## The Young's modulus across crystals that contain tantalum and a match to the target

Here is how I searched 14 crystals that contain tantalum for a Young's modulus of 451 GPa, to within 10 GPa. Each candidate was calculated separately with PET-OMat-S in UPET 0.3.1.

Earlier calculations give the formation energy for each candidate, as follows:

| candidate | structure | formation energy (eV/atom) |
|---|---|---|
| Ta3CrCN3 | Pm | -0.85 |
| Ta2Mo | P-3m1 | -0.10 |
| Ta2Nb3N5 | P-6m2 | -1.17 |
| TiTa2NbN4 | Pmm2 | -1.30 |
| Ta8Co | I4/mmm | -0.03 |
| TaNb4C5 | Amm2 | -0.15 |
| Ta2NbSi2Ge4 | C222 | -0.33 |
| TaRuN | P4/nmm | -0.64 |
| ScTaRu2 | Heusler | -0.60 |
| TiTaMo4 | Amm2 | -0.11 |
| HfTaNbC3 | P-3m1 | -0.75 |
| Ta3Ir4MoSi4 | Pm | -0.74 |
| Ta5WC6 | C2/m | -0.49 |
| TiTaCoRu | P4mm | -0.40 |

I chose with one rule in mind: for crystals that contain tantalum, earlier results show the formation energy and the Young's modulus mostly move in opposite directions, so a higher formation energy points to a lower Young's modulus. The first candidate was TaNb4C5. Its Young's modulus is 230 GPa. As the last result was too low, the search moved to a lower formation energy and took HfTaNbC3 (-0.75 eV/atom), giving 442 GPa. So this one fits, and I did not need to look further.